## Screening crystals that contain lead for a given band gap

Which of 14 crystals that contain lead has a band gap of 2.916 eV, within 0.100 eV? The band gap is calculated with r2SCAN in VASP 6.6.1, one candidate at a time.

From earlier calculations, the formation energy is known for each candidate. The values are:

| candidate | formation energy (eV/atom) |
|---|---|
| Cd4PbSe5 (C2/m) | −0.6568 |
| Na2CuPbBr6 (Fm-3m) | −1.0875 |
| Cs2Pb2Br3Cl3 (Fmmm) | −1.6739 |
| VPbNO2 (P4/mmm) | −1.3538 |
| Si4Ge4SnPbC2 (Cm) | 0.4196 |
| TaPb2BiO6 (P4/mmm) | −1.6583 |
| HgPbTe2 (R-3m) | −0.2408 |
| Si2Ge4SnPb (I-4) | 0.0974 |
| ZrSn2Pb3O9 (Amm2) | −1.9996 |
| SrPbO3 (P6_3mc) | −1.6790 |
| SnPb2TeSe2 (I4/mmm) | −0.5247 |
| PbZrO3 (Pbam) | −2.7660 |
| TaAlPb2O6 (P4/mmm) | −2.4993 |
| TaSnPb2O6 (P4/mmm) | −1.8964 |

Among crystals that contain lead, a higher formation energy has mostly gone with a smaller band gap in earlier results. The search uses this as a guide.

1. Run 1: HgPbTe2, with a band gap of 0.000 eV.
2. The result falls short of the target. Next comes TaAlPb2O6, whose formation energy is lower at −2.4993 eV/atom. Result: 1.855 eV.
3. This is too low, so the next candidate has a lower formation energy: PbZrO3, with −2.7660 eV/atom. It gives 3.240 eV.

After three runs, the search stops without a result. The target was 2.916 eV. The results and the search rule place the formation energy of the wanted crystal between −2.7660 eV/atom and −2.4993 eV/atom, and none of the remaining candidates has a formation energy in this interval. The nearest value came from PbZrO3, at 3.240 eV.